Our task is to find a crystal. It should have an effective hole mass of 0.229 mₑ, within 0.040 mₑ. The candidates are 11 crystals of three elements, and we calculate them one by one with rMS-RPBEl in VASP 6.6.1.

Earlier calculations give the minimum direct gap of each candidate. The table below lists these values.

| candidate | minimum direct gap (eV) |
|---|---|
| GaBN2 (P3m1) | 3.395 |
| Ca2SiO4 (I4/mmm) | 5.608 |
| In2BP3 (Imm2) | 0.879 |
| MgHgS2 (P3m1) | 0.991 |
| ScBN2 (P3m1) | 2.431 |
| Sr2SiO4 (I4/mmm) | 4.995 |
| HfGeO4 (Cmmm) | 1.855 |
| MgZnS2 (P3m1) | 2.808 |
| Ga2BP3 (Imm2) | 1.473 |
| MgCdS2 (P3m1) | 2.364 |
| AlBN2 (P3m1) | 5.190 |

We can use earlier results for crystals of three elements. In these, a larger minimum direct gap usually comes with a larger effective hole mass. So the minimum direct gap helps us choose. Our first choice is Ca2SiO4. For it we obtain 1.182 mₑ. This result is too high. So we pick a crystal with a smaller minimum direct gap. We choose MgCdS2, whose minimum direct gap is 2.364 eV. It gives 0.580 mₑ. The value lies above the target. The next candidate should have a smaller minimum direct gap. MgHgS2 has 0.991 eV, and it gives 0.349 mₑ. The target is lower than this. We move to a crystal with a smaller minimum direct gap. That is In2BP3, at 0.879 eV. The result is 0.193 mₑ. That is a match. The crystal meets the target of 0.229 mₑ, and the search ends after four runs.